Which biaxial strain in the (001) plane yields the wanted maximum zone-centre phonon frequency without LO shift in Si2Ge (I-4m2)

The goal is the biaxial strain in the (001) plane at which Si2Ge (I-4m2) has a maximum zone-centre phonon frequency without LO shift of 510.0 cm⁻¹, to within 0.8 cm⁻¹. Each run uses Tersoff in LAMMPS. The choice of setting is limited to -1, -0.5, 0, +0.5 and +1 %.

A first calculation at 0 % gives 514.1 cm⁻¹.

The value is too high. One run cannot tell the direction. We try −0.5 % next and get 518.0 cm⁻¹.

A linear estimate from the last two points gives about +0.53 %. We run the closest available setting, +0.5 %, and get 510.2 cm⁻¹.

This meets the target, 510.0 cm⁻¹, within the tolerance. The search took three runs.